Calculations with PET-OMAD-S in UPET 0.3.1 are used to find the pressure for which Ru2Mo2CN3 (P3m1) attains a density of 9.63 g/cm³, to within 0.02 g/cm³. The settings considered here are restricted to 0, 4, 8 and 12 GPa.

Starting at 0 GPa, the calculation gives 9.18 g/cm³.

It is known that pressure raises the density. With the current value too low, the calculation was therefore repeated at 4 GPa, which yielded 9.34 g/cm³.

A linear estimate from the last two runs places the target near 11.3 GPa. The closest setting available is 12 GPa, and it yields 9.64 g/cm³.

This lies within the tolerance, and the search was concluded after three runs.